The question is which of 12 crystals of space group C2/m that contain oxygen reaches a density of 4.653 g/cm³, to within 0.100 g/cm³. Each candidate is calculated in turn using PBEsol in VASP. The mean atomic mass is already known for each candidate and is listed in the table below.

```
candidate,mean atomic mass (u)
AlFe2BiO6,44.4
MnH4Br2O2,27.9
Ti3NbO8,30.4
Sr4MnCuO6,47.1
NbGaO4,37.8
Na2MgGeO4,25.9
Li5SbO5,21.5
BaCO3,39.5
Rb2CuAuO2,77.2
Y2O3,45.2
La2LuAlO6,57.6
Na2IrO3,47.7
```

For crystals of space group C2/m that contain oxygen, earlier results show that a higher mean atomic mass mostly goes with a higher density, and the choice of candidates followed this trend.

The first calculation, for AlFe2BiO6, gives 6.074 g/cm³.

Because this is too high, we move to a lower mean atomic mass and calculate MnH4Br2O2, whose mean atomic mass is 27.9 u. This gives 3.237 g/cm³.

A straight line through the last two results suggests a mean atomic mass near 36.1 u. Of those remaining, NbGaO4 (37.8 u) is closest, and it gives 5.038 g/cm³.

The value lies above the target. The next candidate, Ti3NbO8, has a lower mean atomic mass of 30.4 u and gives 4.710 g/cm³.

This crystal is therefore the one the search was looking for.